Here the task is to find which pressure gives CdF2 (fluorite) a band gap of 2.975 eV, within 0.020 eV, and PBEsol calculations in Quantum ESPRESSO do the work. What we have to work with is a fixed set of settings, namely 0, 3, 6, 9 and 12 GPa.

The first run is at 0 GPa, and it comes out at 2.883 eV.

An extreme setting was tried first, and its value is too low. The search therefore moves to the remaining side, starting with 3 GPa, which yields 2.970 eV.

That is within the tolerance of the target, so the search stops here.